### Which of the crystals of space group I-4m2 has the wanted maximum atomic spin moment

Calculations with PBEsol, run in GPAW 26.7.0, are used here to find which of 9 crystals of space group I-4m2 has a maximum atomic spin moment of 0.8 μB, within a tolerance of 0.1 μB, testing one candidate at a time.

For each of the candidates, the density of states near the Fermi level is known from previous calculations:

\begin{tabular}{lr}
\hline
candidate & DOS within 0.2 eV of the Fermi level (states/eV per atom) \\
\hline
ZrCoMoSi2 & 0.974 \\
LaCoCuSi2 & 0.704 \\
SrMnAgAs2 & 0.285 \\
AlCoNiRu & 1.191 \\
HfCoWSi2 & 0.862 \\
BaNbMnAs2 & 0.496 \\
BaNbMnP2 & 0.527 \\
BaNbMnSb2 & 0.572 \\
BaNbMnBi2 & 0.546 \\
\hline
\end{tabular}

The choice of candidates is guided by what earlier results show for crystals of space group I-4m2: a higher density of states near the Fermi level usually comes with a smaller maximum atomic spin moment.

For SrMnAgAs2, tried first, the maximum atomic spin moment is 3.6 μB. Too high, so we move to a higher density of states near the Fermi level. The choice is HfCoWSi2, whose density of states near the Fermi level is 0.862 states/eV per atom, and its result is 0.7 μB. The target of 0.8 μB has now been reached closely enough, and this crystal ends the search after two runs.